For Ni3Pt2 (C2/m), the share of Ni replaced by Pd is sought at which the mean nearest-neighbour distance comes to 2.5261 Å (within 0.0100 Å). Calculations with EAM in LAMMPS 22 Jul 2025 were used for this. The available settings are limited to 0, 33.3, 66.7 and 100 %.

A first calculation was made at 100 %, giving 2.7309 Å. 33.3 % was taken next, giving 2.6067 Å. This follows because the first run, made at an extreme setting, was too high, so only settings on one side were left. The change was in the right direction but too small, so the next run was made further on, at 0 %. This gives 2.5222 Å. With this, the tolerance is satisfied and the search was stopped.